The task: among 11 crystals that contain indium, find one whose refractive index is 2.237, within 0.040. We run PBEsol in the unnamed code for one crystal at a time.

We already know the band gap of each candidate from earlier calculations:

| candidate | band gap (eV) |
|---|---|
| AlInS3 (R3c) | 1.588 |
| Li2In2SeS3 (C2) | 1.964 |
| Li2AlInSeS3 (P1) | 2.632 |
| Al2Ga3InN6 (P31m) | 2.073 |
| Sc3GaInN5 (R3m) | 1.058 |
| Al5InAs6 (C222) | 1.363 |
| Al3Ga2InP6 (Pm) | 1.345 |
| LiInS2 (Pna2_1) | 2.224 |
| MgZnIn4O8 (F-43m) | 1.566 |
| Al11InO17 (P6_3/mmc) | 3.752 |
| Sc2GaInN4 (R-3m) | 1.651 |

We can lean on earlier results for crystals that contain indium. In those, crystals with a larger band gap mostly had a lower refractive index. The choice follows this trend.

We start with Al2Ga3InN6. The result is 2.393.

This is too high, so we go to a crystal with a larger band gap. That is LiInS2, with 2.224 eV. Its result is 2.256.

That is close enough to 2.237. This crystal is the one we wanted.